## The volume per atom of MnCo2Pb (Heusler) as a function of strain along [001] under uniaxial stress

At which strain along [001] under uniaxial stress does the volume per atom of MnCo2Pb (Heusler) reach 13.495 Å³, within 0.004 Å³? This is answered here by calculations with PBEsol in Quantum ESPRESSO 7.5. For reference, the available settings are -1.5, -0.75, 0, +0.75 and +1.5 %, and no others.

At 0 %, the first calculation yields 13.517 Å³. It is known that stretching a crystal usually gives it more volume. With the current value too high, the next setting to try is -1.5 %, which yields 13.475 Å³. A straight line through the last two runs reaches the target at about -0.79 %. The nearest available setting is -0.75 %, which gives 13.496 Å³. The search is complete: -0.75 % gives 13.496 Å³, within the tolerance.

Each run mentioned above is listed here, from first to last.

| strain (%) | volume per atom (Å³) |
|---|---|
| 0 | 13.517 |
| -1.5 | 13.475 |
| -0.75 | 13.496 |